We search 13 crystals that contain copper for a formation energy of -0.8189 eV/atom, within 0.0600 eV/atom. The calculations use PBEsol in SIESTA 5.4.2. One candidate is done at a time.

The table lists the mean nearest-neighbour distance of each candidate. The values come from earlier calculations.

| candidate | structure | mean nearest-neighbour distance (Å) |
|---|---|---|
| CuPdSn2 | P-3m1 | 2.64 |
| Cu3AuSn4 | P-3m1 | 2.61 |
| CuAu3Si4 | P2/m | 2.48 |
| CoCu2SnS4 | C2 | 2.25 |
| RbTiCuN2 | P-4m2 | 2.19 |
| CuAg | P4/mmm | 2.69 |
| Ba2LaCu3O7 | Pmmm | 2.10 |
| GaInCu2O4 | Imm2 | 1.90 |
| CuPbSO | Pmmm | 2.30 |
| Li2CuGe | F-43m | 2.55 |
| RbCu4Te3 | P4/mmm | 2.74 |
| ZnCuO2 | P3m1 | 1.95 |
| In2Cu | I4/mcm | 2.75 |

Among crystals that contain copper, earlier results link the two properties. When the mean nearest-neighbour distance is larger, the formation energy is mostly higher. The choice follows this.

1. Start with CuPbSO. Result: -0.3487 eV/atom.
2. The last result is too high. So a crystal with a smaller mean nearest-neighbour distance is next: Ba2LaCu3O7, with 2.10 Å. It gives -1.9680 eV/atom.
3. Linear estimate from the last two results: a mean nearest-neighbour distance of about 2.24 Å. The nearest remaining candidate is CoCu2SnS4 (2.25 Å). Result: -0.3698 eV/atom.
4. From the last two results, a straight line gives a mean nearest-neighbour distance of about 2.21 Å. The candidate RbTiCuN2, at 2.19 Å, is nearest. It gives -0.8325 eV/atom.

This crystal matches the target -0.8189 eV/atom. The search stops after four runs.